On the choice of pressure for a given lattice parameter c of Si3Ge2SnC2 (Cm)

The question addressed is which pressure brings the lattice parameter c of Si3Ge2SnC2 (Cm) to 7.099 Å, within 0.007 Å. Answers are obtained from r2SCAN calculations carried out in VASP. Within this study, a crystal can be evaluated at 0, 1.5, 3 and 6 GPa only.

At 0 GPa, the initial calculation yields 7.245 Å. So far the value is too high. It is known that pressure usually shortens the lattice parameters. The search therefore moves to 1.5 GPa, and the result is 7.200 Å. A linear estimate from the last two runs places the target near 4.9 GPa. The closest setting available is 6 GPa, which yields 7.102 Å. This value satisfies the tolerance, and the search therefore ends.

For reference, all runs discussed so far are collected below, in chronological order.

| pressure (GPa) | c (Å) |
|---|---|
| 0 | 7.245 |
| 1.5 | 7.200 |
| 6 | 7.102 |